I sought, among 11 crystals that contain titanium, a crystal with a Young's modulus of 145.2 GPa within 10.0 GPa. The Young's modulus was computed with PET-OMat-S in UPET, one candidate at a time. Earlier calculations provide the formation energy of every candidate, and I collect them here.

| candidate | structure | formation energy (eV/atom) |
|---|---|---|
| ZrTiSiGe | Pmmm | -0.5163 |
| HfTi2N3 | P-3m1 | -1.7744 |
| ZrHf3Ti2N6 | C2/m | -1.7823 |
| TiVC2 | P4/mmm | -0.6752 |
| TiCu4Mo | F-43m | 0.1308 |
| Ti4Al2BiSb | Pmm2 | -0.1832 |
| CaTiMn4Si4 | C2/m | -0.4294 |
| Ti2Ta2CN | Cmmm | -0.8394 |
| TiNiGePb | Pmn2_1 | -0.2113 |
| TiInAs2 | P3m1 | -0.2052 |
| TiNiSiGe | Pm | -0.3778 |

For crystals that contain titanium, previous results indicate that the Young's modulus is mostly lower when the formation energy is higher. This tells me which candidate to take next. For Ti4Al2BiSb, the first candidate, I obtain 98.9 GPa. This is too low, so I turned to a crystal with a lower formation energy: TiNiSiGe, whose formation energy is -0.3778 eV/atom. It gives 136.8 GPa. I stop here, since this crystal meets the target of 145.2 GPa.